Among 12 crystals that contain zirconium, one with a Drude plasma energy of 5.46 eV to within 0.20 eV was sought. Candidates were calculated one at a time with PBEsol in the unnamed code. Each candidate's volume per atom has been obtained in earlier calculations. The values are summarised in the following table.

```
candidate    structure  volume per atom (Å³)
ZrTi2C3          P-3m1                  10.8
ZrHf2N            Cmmm                  17.2
ZrZn2      cubic Laves                  16.1
ZrTiN2          P4/mmm                  10.7
ZrTiSi4           F222                  15.1
ZrRu3       Cu3Au type                  15.0
LiZr         CsCl type                  18.3
ZrTiCN             R3m                  11.0
ZrNi4Sn          F-43m                  13.3
ZrAs               R3m                  19.9
ScZrN2            R-3m                  11.5
ZrTaC2          P4/mmm                  11.7
```

In earlier results for crystals that contain zirconium, a larger volume per atom usually came with a lower Drude plasma energy. Candidates were selected with this in mind. First in line is ZrHf2N, yielding 3.67 eV. Since the value is below the target, the next choice is ZrRu3, whose volume per atom is smaller at 15.0 Å³. The result is 7.44 eV. A linear estimate from the last two results places the target near a volume per atom of 16.2 Å³, so ZrZn2, at 16.1 Å³ the closest among those left, is calculated next. It yields 4.05 eV. Next, ZrTiSi4 is chosen, since its volume per atom of 15.1 Å³ lies nearest to 15.6 Å³, where a straight line through the last two results meets the target. It gives 5.24 eV. At the end of the search, no candidate matched. The results so far, combined with the rule that guided the selection, narrow the expected volume per atom to values between 15.0 Å³ and 15.1 Å³. No candidate left untried falls within these bounds. The closest result, 5.24 eV, was obtained for ZrTiSi4 over four runs in total.